The share of Bi replaced by Sb at which Bi2TeSe2 (single layer) attains a prescribed electron affinity

For Bi2TeSe2 (single layer), the share of Bi replaced by Sb is sought at which the electron affinity equals 4.837 eV within a tolerance of 0.002 eV. The calculations use PBE in VASP. At settings other than 0, 25, 50, 75 and 100 %, no runs could be done.

The search begins at 0 %, where the result is 4.874 eV. The first run was made at one end of the available range of settings, and its value was too high. Only settings on one side therefore remain, and the next run, at 50 %, gives 4.831 eV.

The target falls between the values obtained at 0 % and at 50 %. At 25 %, an intermediate setting, the result is 4.837 eV. This result is close enough to the target of 4.837 eV, so the search stops here, after three runs in total.